Which of the 11 crystals that contain gallium has a minimum direct gap of 0.657 eV, to within 0.060 eV? Calculations with PBE+D3(BJ) in VASP 6.6.1 answer this, taking one candidate at a time.

Known mean atomic mass of the candidates:

<table>
<tr><th>candidate</th><th>mean atomic mass (u)</th></tr>
<tr><td>GaInSe2 (R3m)</td><td>85.62</td></tr>
<tr><td>Al2Ga3B3N8 (Pmm2)</td><td>25.48</td></tr>
<tr><td>GaAlP2 (R3m)</td><td>39.66</td></tr>
<tr><td>Ga6Te2Se3S (Cm)</td><td>78.54</td></tr>
<tr><td>Ga3SeS2 (C2/m)</td><td>58.71</td></tr>
<tr><td>AlGa2InTe4 (P3m1)</td><td>98.96</td></tr>
<tr><td>Ga5In3Se8 (Cm)</td><td>82.80</td></tr>
<tr><td>Ga3Se3N (P-62m)</td><td>65.73</td></tr>
<tr><td>GaAlN2 (Pmn2_1)</td><td>31.18</td></tr>
<tr><td>Ga5InTe6 (Cm)</td><td>102.42</td></tr>
<tr><td>AlGa2N3 (P3m1)</td><td>34.74</td></tr>
</table>

For crystals that contain gallium, earlier results indicate that the minimum direct gap is mostly smaller where the mean atomic mass is higher. The search uses this as a guide. AlGa2InTe4 is calculated first. Its minimum direct gap is 0.578 eV. Too low. Next: GaInSe2, with a lower mean atomic mass (85.62 u). Result: 0.326 eV. Contrary to the guide, GaInSe2 moves the result away from the target. The mean atomic mass is therefore not the only factor, and the search goes on. Since the value lies below the target, Ga6Te2Se3S is chosen for its lower mean atomic mass of 78.54 u. It yields 0.643 eV. The tolerance is met, and this crystal is the one looked for. The search took three runs.